**Which of the crystals of space group Pmm2 has the wanted mean nearest-neighbour distance**

The question was which of 15 crystals of space group Pmm2 reaches a mean nearest-neighbour distance of 2.26 Å within 0.03 Å, and we answered it by calculating one candidate at a time with r2SCAN in the unnamed code.

The table gives the known mean atomic mass of every candidate.

```
candidate     mean atomic mass (u)
ReW3O12                       58.1
Cr3MoO12                      27.7
Si5Pb3                        95.3
Ti2TaWSi4                     71.6
BaSrHf2O6                     67.8
TaNbCN                        75.0
HfTi2Ta2NbN6                  67.8
BaSrZrTiO6                    46.0
NiCuAg4Sb2                    99.7
ZrHfPb2O6                     78.0
W3MoO12                       52.5
ZrHfTi2N4                     52.7
ZrTi2VSi4                     43.8
AlInSbAs                      84.6
Ni3Cu3Sn2                     75.5
```

The choice is guided by earlier results for crystals of space group Pmm2, in which a higher mean atomic mass mostly came with a larger mean nearest-neighbour distance. Starting with Cr3MoO12, we obtain 1.68 Å. The result is under the target, so the next choice was ReW3O12, with its higher mean atomic mass of 58.1 u. It gives 1.81 Å. As this falls short of the target, we moved to AlInSbAs, a crystal with a higher mean atomic mass (84.6 u), which gives 2.59 Å. A linear estimate from the last two results points to a mean atomic mass of about 73.4 u. Among those left, TaNbCN (75.0 u) is closest, with a result of 2.24 Å. That is close enough to the target, 2.26 Å, and the search ends with this crystal after four runs.